TiSnTe4 (P-3m1): adjusting pressure to reach a given lattice parameter c

Using VASP at the rev-vdW-DF2 level, we searched for the pressure giving TiSnTe4 (P-3m1) a lattice parameter c of 12.43 Å, within 0.02 Å. Only 0, 1.5, 3, 4.5 and 6 GPa can be used as settings for the runs.

The first run, at 0 GPa, gives 12.97 Å. The current value is too high. As pressure usually shortens the lattice parameters, 3 GPa is the sensible next step, and it gives 12.56 Å. The last two points, joined by a straight line, meet the target at about 4.0 GPa. We used 4.5 GPa, the nearest setting, which gives 12.48 Å. From the last two runs, a linear estimate gives roughly 5.4 GPa. The run at 6 GPa, the closest available, yields 12.43 Å. That falls within the tolerance, which ends the search after four runs.